Goal: among 8 films with (11-20) faces that contain selenium, find one whose ionisation energy is 5.296 eV within 0.060 eV. Method: WC calculations in SIESTA, one candidate after another. All structures had first been relaxed with PBEsol. The properties were then calculated with another method. Earlier calculations give the band gap of each candidate, as listed below.

| candidate | crystal structure | film | band gap (eV) |
|---|---|---|---|
| GeSn2Te2Se(11-20) | P3m1 | 6.4 Å | 0.39 |
| MgCdSeS(11-20) | R3m | 6.2 Å | 2.41 |
| ZnBe3Se2S2(11-20) | R3m | 7.2 Å | 2.51 |
| MgCd4Te2Se3(11-20) | R3m | 6.6 Å | 1.80 |
| Pb2SeS(11-20) | R-3m | 4.2 Å | 1.66 |
| ZnCd2Te2Se(11-20) | P3m1 | 6.6 Å | 1.71 |
| SnPb4TeSe4(11-20) | R3m | 8.7 Å | 0.83 |
| Tl3AsSe3(11-20) | R3m | 9.8 Å | 1.08 |

To decide which candidate to try, we use what is known about films with (11-20) faces that contain selenium. Earlier results show that those with a larger band gap mostly have a higher ionisation energy.

We start with ZnBe3Se2S2(11-20), which gives 6.064 eV.

The result is above the target. The next choice is a crystal with a smaller band gap: Pb2SeS(11-20), at 1.66 eV. It gives 4.692 eV.

From the last two results, a straight line points to a band gap near 2.03 eV. MgCd4Te2Se3(11-20) is nearest among those left, with 1.80 eV, and gives 5.548 eV.

Linear estimate: a band gap of about 1.76 eV. Nearest candidate left: ZnCd2Te2Se(11-20), with 1.71 eV. Result: 5.303 eV.

No further crystals need to be checked, because this result is within the tolerance. This crystal is the one that was looked for.